We are looking among 12 crystals that contain lead for one with a maximum zone-centre phonon frequency without LO shift of 591.9 cm⁻¹, to within 30.0 cm⁻¹. Each candidate is calculated separately with PBE in VASP 6.6.1. For each candidate, the volume per atom is known from earlier calculations and is given in the following table.

| candidate | structure | volume per atom (Å³) |
|---|---|---|
| Mg2Sn2PbS5 | I4/mmm | 23.1 |
| Ca2ZrPbO6 | Fm-3m | 14.6 |
| CdPb2Se3 | P-3m1 | 27.8 |
| GePb4C3 | P-43m | 22.5 |
| Li8PbO6 | R-3 | 9.5 |
| PbSe | P6_3/mmc | 36.8 |
| Si9Pb | I-4 | 22.0 |
| Ti2SnPbO6 | P4mm | 14.1 |
| MgPbTeSe | P3m1 | 37.6 |
| CdPbF4 | P4/mmm | 15.7 |
| Ti2SnPb3O9 | Cm | 14.6 |
| SrPbO3 | cubic perovskite | 15.8 |

A useful guide for crystals that contain lead: in earlier results, a larger volume per atom mostly came with a lower maximum zone-centre phonon frequency without LO shift. We choose candidates with this in mind.

First up is CdPb2Se3, with a result of 146.8 cm⁻¹. Below target, so we go to Ti2SnPbO6, whose volume per atom is smaller at 14.1 Å³. Result: 777.0 cm⁻¹. Drawing a straight line through the last two points, we expect the target near a volume per atom of 18.1 Å³. So we take SrPbO3 (15.8 Å³) and get 582.7 cm⁻¹. Target reached: SrPbO3 comes out at 582.7 cm⁻¹, close enough to 591.9 cm⁻¹.